The aim is to find, among 11 crystals of space group R3m that contain nitrogen, a crystal whose mean nearest-neighbour distance is 2.2199 Å to within 0.0200 Å. Each candidate is calculated in turn with PBE using VASP 6.6.1.

The mean atomic mass is already known for every candidate and is listed below.

| candidate | mean atomic mass (u) |
|---|---|
| GaAlN2 | 31.18 |
| In5Sb4N | 107.51 |
| Tl3Se3N | 123.44 |
| Al3InSb3N | 71.88 |
| TaMoN | 96.97 |
| AlIn4N5 | 55.63 |
| Hf2TiMoN4 | 69.60 |
| YSc3AlN5 | 32.08 |
| VWN | 82.93 |
| HfNbCN | 74.35 |
| Zr3Ta2Nb2N7 | 65.67 |

Earlier results for crystals of space group R3m that contain nitrogen show that those with a higher mean atomic mass mostly have a larger mean nearest-neighbour distance, which helps guide the choice of the next candidate.

The first candidate is AlIn4N5, and its mean nearest-neighbour distance comes out at 2.0935 Å. That is too low, so the next candidate should have a mean atomic mass that is higher: HfNbCN, with 74.35 u. It gives 2.2457 Å. A straight line through the last two results puts the target at a mean atomic mass of about 71.18 u. Of the remaining candidates, Al3InSb3N comes closest at 71.88 u, and it gives 2.2925 Å. This is a step away from the target for Al3InSb3N, which the rule of thumb did not predict, so the mean atomic mass is not the whole story. The search continues with the remaining candidates. Being too high, this calls for a candidate with a mean atomic mass that is lower. Zr3Ta2Nb2N7, at 65.67 u, gives 2.2292 Å. This is the crystal we were looking for, so the search stops here.